We search 11 crystals of four elements for one with a minimum direct gap of 3.3 eV (to within 0.2 eV), calculating candidates one by one with mBJ in VASP 6.6.1. We used structures previously relaxed at the PBEsol level. The table below gives the known mean atomic mass of every candidate.

| candidate | structure | mean atomic mass (u) |
|---|---|---|
| HfSi2GeO8 | C2/m | 36 |
| Na2NbBiO6 | R3 | 44 |
| ZrHf2TiO8 | P-42m | 52 |
| Ti2CdSnO6 | R3 | 42 |
| AlGaIn2Te6 | P1 | 109 |
| Sc2Al3GaN6 | Cm | 27 |
| La2YAu3O6 | C2/m | 88 |
| ZrHfTi2Se8 | Pm | 83 |
| Sc2BiIO4 | P4/mmm | 61 |
| ZrSiGe2O8 | C2 | 33 |
| SrCaZr2O6 | P4/mmm | 41 |

Since earlier results for crystals of four elements mostly pair a higher mean atomic mass with a smaller minimum direct gap, we choose candidates accordingly.

The first candidate is HfSi2GeO8, with a minimum direct gap of 4.9 eV.

The result is above the target. Next is Sc2BiIO4, with a higher mean atomic mass of 61 u, giving 3.2 eV.

With this result the crystal meets the target of 3.3 eV, and we stop after two runs.